At which pressure does the Fermi velocity of Cd2AsI (P-6m2) reach 5.035 ×10⁵ m/s, within 0.010 ×10⁵ m/s? This is answered here by calculations with LDA in Quantum ESPRESSO. The crystal structures were relaxed beforehand with r2SCAN, a different method from the one used for the values here. The runs were limited to 0, 0.5, 1 and 2 GPa, and any answer has to be chosen from among these settings.

At 2 GPa, the starting point, the result is 5.182 ×10⁵ m/s.

The search began at one boundary of the settings, where the value proved too high. Moving to the only side left, it tries 1 GPa and finds 5.042 ×10⁵ m/s.

This meets the target within the tolerance, and the search stops after two runs.